**Screening crystals that contain gold for one particular mean nearest-neighbour distance**

The task is to find, among 15 crystals that contain gold, one with a mean nearest-neighbour distance of 2.365 Å, give or take 0.040 Å. Each candidate is calculated in turn with PBEsol in VASP 6.6.1. Each candidate comes with a known mean atomic mass:

```
candidate                 mean atomic mass (u)
AuBiSeS (R3m)                            129.2
NaAuB2Te4 (I422)                          94.0
GaAuAsP (P3m1)                            93.1
NaAuO2 (P-3m1)                            63.0
Eu4AgAuGe2 (P4/mmm)                      132.2
K4AuPd3Pb4 (C222)                        125.1
Mn2Au3Ir3 (P-4m2)                        159.7
LiAuTe4 (P2/c)                           119.1
CuAuSn2 (P-31m)                          124.5
TiInAu (half-Heusler)                    119.9
Sr2Au3PdGe4 (I2_12_12_1)                 116.3
VAuO3 (R-3)                               59.2
ZrTa5Au2 (P-4m2)                         173.7
LiAu3O2 (R-3m)                           105.0
Au2Sn (I4/mcm)                           170.9
```

In earlier results for crystals that contain gold, those with a higher mean atomic mass mostly had a larger mean nearest-neighbour distance. This rule shapes which candidate comes next.

The first calculation is for Eu4AgAuGe2. It yields 3.154 Å. The result is too high. The next pick is VAuO3, with a lower mean atomic mass of 59.2 u. It returns 1.875 Å. A linear estimate from the last two results points to a mean atomic mass near 87.2 u. The closest remaining candidate is GaAuAsP, with 93.1 u. Its result is 2.381 Å. That result is close enough to the target of 2.365 Å. The search ends with this crystal.